### Selecting one of the crystals that contain hafnium by its formation energy

Among 10 crystals that contain hafnium, I looked for one with a formation energy of -0.97 eV/atom within 0.10 eV/atom, calculating the formation energy with PBE in CP2K for one candidate at a time.

The following table gives the previously calculated volume per atom for each candidate.

| candidate | volume per atom (Å³) |
|---|---|
| Sr3Zr2HfO9 (P4/mmm) | 14.5 |
| Hf5Cd (P-62m) | 22.3 |
| HfNiSi2 (Pmma) | 15.1 |
| HfGe2Sn (R3m) | 29.6 |
| KScHf2O6 (Amm2) | 13.8 |
| HfTa2V4N7 (C2/m) | 9.9 |
| ZrHfSe4 (P4/mmm) | 23.7 |
| Hf2Nb2WN5 (Immm) | 11.0 |
| Hf5Al2C3 (R-3m) | 15.9 |
| BaCaHf2O6 (Fm-3m) | 14.2 |

Among crystals that contain hafnium, a larger volume per atom has in earlier calculations mostly gone together with a higher formation energy, and I relied on this to choose the next candidate.

I began with KScHf2O6 and found a formation energy of -3.17 eV/atom. With the result too low, I selected ZrHfSe4, which has a larger volume per atom of 23.7 Å³. It yielded -1.02 eV/atom. With -1.02 eV/atom, ZrHfSe4 lies within the tolerance of the target. The search took two runs.